**How to search crystals that contain nitrogen for a target effective hole mass**

Among 11 crystals that contain nitrogen, we look for one whose effective hole mass comes to 1.363 mₑ, allowing 0.080 mₑ either way. We calculate the effective hole mass with PBEsol in VASP, one crystal at a time.

Before we begin, it helps to look at the band gap of each candidate. The values come from earlier calculations and are shown below.

```
candidate	structure	band gap (eV)
MgZnSiGeN4	P1	2.9
Sc2Al3InN6	P-3m1	1.1
YAlN2	Pm	0.9
Sc4Al3N7	Immm	0.4
Sc2AlGa3N6	Cm	2.4
Sc3GaN4	P-43m	1.9
ScAlGa2N4	P-4m2	2.2
LiZnN	P2_1/c	0.4
Zn3WN4	P2_1	0.6
ScAl3N4	Cm	3.6
NaHfCuN2	P-4m2	0.4
```

Let us use what is already known about crystals that contain nitrogen. For these crystals, earlier results show that a larger band gap mostly comes with a larger effective hole mass, and this helps us decide which candidate to try. First we take Sc2AlGa3N6, for which the effective hole mass is 0.748 mₑ. Too low. So the next pick has a larger band gap. MgZnSiGeN4, with 2.9 eV, gives 1.339 mₑ. This lies close enough to 1.363 mₑ, so the search ends with this crystal after two runs.